The question was which of these 13 crystals that contain bromine has a band gap of 1.26 eV, give or take 0.20 eV. I ran the candidates one by one with PBE+D3 in CP2K. These are the formation energies from earlier calculations, one per candidate.

| candidate | structure | formation energy (eV/atom) |
|---|---|---|
| CsRbCaZnBr6 | F-43m | −1.88 |
| Cd4SbBr2N | I-4m2 | −0.07 |
| Ag2IBr | Imma | −0.45 |
| LiAlBr4 | P-4m2 | −1.19 |
| Bi4PBrO4 | C2/m | −0.77 |
| Cu2SeBr | R3m | −0.23 |
| Cs2BaPbBr6 | P4/mmm | −1.92 |
| Ca4SbBr2N | I-4m2 | −1.42 |
| LiAgBrCl | P4/mmm | −1.16 |
| Li3BrO | Pm-3m | −1.88 |
| CaBr2 | fluorite | −2.27 |
| CdHgBr4 | P-4m2 | −0.85 |
| LiBrO3 | R3m | −0.52 |

The choice follows a trend seen for crystals that contain bromine: where the formation energy is higher, the band gap is mostly smaller.

1. The first run was for Cd4SbBr2N. It gave a band gap of 0.00 eV.
2. The value was too low, so the next candidate needed a lower formation energy. Bi4PBrO4 has −0.77 eV/atom. Its result was 0.26 eV.
3. Too low. Next was LiAlBr4, with a lower formation energy of −1.19 eV/atom. The result was 0.55 eV.
4. Drawing a straight line through the last two points gives a formation energy of roughly −2.22 eV/atom. CaBr2, at −2.27 eV/atom, is the nearest one left. It gave 3.88 eV.
5. A straight line through the last two results puts the target at a formation energy of about −1.42 eV/atom. Of those left, Ca4SbBr2N comes nearest, at −1.42 eV/atom. It gave 1.54 eV.

The search came up empty after five runs. For a target of 1.26 eV, the results and the search rule say the formation energy should lie between −1.42 eV/atom and −1.19 eV/atom. No untried candidate does. Ca4SbBr2N was the closest, at 1.54 eV.